Our task is to find the strain along [11-20] under uniaxial stress at which SrIn2As2 (P6_3/mmc) has a volume per atom of 29.201 Å³, within 0.030 Å³. We shall do this by running MACE-MPA-0 calculations in MACE 0.3.16. Only the following settings are available for the runs: -3.6, -2.4, -1.2 and 0 %.

Starting at 0 %, we obtain 29.369 Å³.

At the moment the value is too high. It helps to recall that stretching a crystal usually gives it more volume. Following this, we choose -1.2 %, and the result is 29.188 Å³.

That falls within the tolerance, and the search is complete.